**Locating a target transverse strain for Ni2SiGe (Pmc2_1) by scanning the strain along [100] under uniaxial stress**

For Ni2SiGe (Pmc2_1), the strain along [100] under uniaxial stress giving a transverse strain of −0.605 % within 0.100 % is sought through PBEsol calculations in VASP. Within this study, simulations are restricted to -3, -1.5, +1.5 and +3 %.

Starting from +3 %, the result is −1.283 %. Physical reasoning sets the next step: a crystal that is stretched in one direction usually shrinks across it. As the value is too low, the search continues at −1.5 % and obtains 0.646 %. A straight line through the last two runs reaches the target near +1.4 %. The nearest available setting, +1.5 %, gives −0.667 %. The result agrees with the target of −0.605 % within the tolerance, and the search is complete.